# Setting the in-plane stress of LiAsO3 (R-3) through the biaxial strain in the (0001) plane

The task is set for LiAsO3 (R-3). At which biaxial strain in the (0001) plane does its in-plane stress come to 2.799 GPa, within 0.700 GPa? Calculations with PBEsol in VASP are used to answer this. The runs are limited to -1.6, -0.8, +0.8 and +1.6 %.

At -1.6 %, a first value of -6.953 GPa is obtained. +0.8 % is chosen next. The reason is that the current value is too low and more stretching needs more tensile stress. The run at +0.8 % gives 3.220 GPa.

With this, the tolerance is met after two runs. No further runs are made. For exactly 2.799 GPa, about +0.701 % would be needed. This is found by interpolation between the runs.